In-plane stress of SiC (P6_3mc) as a function of biaxial strain in the (0001) plane

At which biaxial strain in the (0001) plane does SiC (P6_3mc) reach an in-plane stress of -4.08 GPa, within 0.90 GPa? Runs with PBE in VASP answer this. The available settings are -1.5, -0.75, +0.75 and +1.5 %, and no others can be run.

Run 1: -1.5 %, result -9.26 GPa.

Current result: too low. Because more stretching needs more tensile stress, +0.75 % is the setting to try next. The run gives 4.24 GPa.

Straight-line estimate: -0.64 %. Next run at -0.75 %, the nearest available, returns -4.48 GPa.

Done: -4.48 GPa at -0.75 %. Three runs in all.